### Screening point defects in crystals that contain nitrogen by defect formation energy

The aim is to find, among 11 point defects in crystals that contain nitrogen, a crystal whose defect formation energy is -2.493 eV within 0.200 eV. We use PBEsol in VASP and calculate one candidate at a time.

From earlier calculations, the candidates have the following outward shifts of the neighbours.

```
candidate   crystal structure                                                     defect  mean outward shift of neighbours (Å)
Hf3N4                   I-43d                                N vacancy, cell of 27 atoms                                  0.00
Si3Ge3N8                   R3                        Si-on-Ge antisite, cell of 28 atoms                                 -0.09
ScAl2InN4                P2/m          Sc-on-Al antisite (site 1 of 2), cell of 32 atoms                                  0.08
HfTi3N4                  Pmmm                  N vacancy (site 2 of 3), cell of 31 atoms                                  0.06
LiMgN                    Pnma                        Mg-on-Li antisite, cell of 24 atoms                                  0.04
Cu2NF                   P-4m2                               Cu vacancy, cell of 31 atoms                                  0.02
HfTi2Nb2N5               C2/m  N vacancy (next to 2 Hf, 1 Nb and 3 Ti), cell of 29 atoms                                  0.07
Zr4CN                    Cmmm                          N-on-C antisite, cell of 24 atoms                                 -0.02
Zr3HfN4                  C2/m        N vacancy (next to 1 Hf and 5 Zr), cell of 31 atoms                                  0.06
AlGaAsN                  P3m1        N vacancy (next to 1 Al and 3 Ga), cell of 31 atoms                                 -0.02
ZnSiN2                   P3m1                               Si vacancy, cell of 35 atoms                                  1.35
```

Earlier work on point defects in crystals that contain nitrogen shows that their defect formation energies mostly grow with their outward shifts of the neighbours, so the outward shift of the neighbours of a candidate is a fair guide to its defect formation energy.

The search begins with the Mg-on-Li antisite in LiMgN. Its calculated defect formation energy is 1.702 eV. Since the value is too high, we move to the Si-on-Ge antisite in Si3Ge3N8, which has a smaller outward shift of the neighbours (-0.09 Å). The result is -2.445 eV. This crystal is the one we were looking for.